The aim is to find which of 12 crystals that contain silicon has a mean nearest-neighbour distance of 2.05 Å, within 0.03 Å. The mean nearest-neighbour distance is calculated for one candidate at a time with PBE in VASP.

The following table gives the known mean atomic mass of each candidate.

| candidate | structure | mean atomic mass (u) |
|---|---|---|
| Pt4Si3Ge3 | P-6m2 | 108.25 |
| ZrTiPt2Si4 | Pm | 80.20 |
| LaScSi2O7 | C2 | 32.00 |
| Hf3Ti5Si8 | Pm | 62.47 |
| Ti3SiO8 | Immm | 24.97 |
| SiPbO3 | cubic perovskite | 56.66 |
| Si3Ge3N8 | Imm2 | 29.59 |
| SiGe3 | Cc | 61.49 |
| Si3Ge4C | Pm | 48.35 |
| ZnIn4SiN6 | Cm | 53.07 |
| TiNiPt2Si4 | Pm | 76.13 |
| Hf3Co2Si3 | Cmcm | 92.20 |

For crystals that contain silicon, earlier results link a higher mean atomic mass with a larger mean nearest-neighbour distance in most cases. Candidates are picked on that basis.

1. The first candidate is SiGe3, with a mean nearest-neighbour distance of 2.43 Å.
2. Since the value is above the target, a crystal with a lower mean atomic mass is chosen next. This is Si3Ge3N8 (29.59 u), which gives 1.87 Å.
3. Fitting a straight line to the last two points gives a target mean atomic mass near 39.84 u. LaScSi2O7, with 32.00 u, is the nearest candidate left and gives 1.75 Å.
4. Contrary to the expected trend, LaScSi2O7 moved the value away from the target. The mean atomic mass is therefore not the only factor, and the search goes on. Since the value is below the target, a crystal with a higher mean atomic mass is chosen next. This is SiPbO3 (56.66 u), which gives 2.03 Å.

This crystal is the one that was looked for, and the search ends here.